For AlN (wurtzite), I searched for the pressure that sets its Poisson's ratio to 0.288, within 0.003, using PBEsol in Quantum ESPRESSO 7.5. I could only run the calculations at 0, 5, 10, 15 and 20 GPa, so the answer has to come from those settings.

I began with 0 GPa, which gives 0.253.

Because I had started at an extreme setting and fallen short, there was only one direction left to go. I moved to 10 GPa and obtained 0.287. That result lies within the tolerance, so two runs were all it took.